The aim is to find the pressure at which SnSb2O4 (R-3m) has a lattice parameter a of 3.534 Å, within 0.001 Å. The runs use PBE+D3(BJ) in the unnamed plane-wave code. The possible settings are 0, 0.5, 1 and 2 GPa. Values between them were not calculated.

The first run, at 0 GPa, gives 3.537 Å.
The result so far was too high. Since pressure usually shortens the lattice parameters, the next run used 0.5 GPa. It gave 3.534 Å.
The value is within the tolerance of the target, so the search stopped.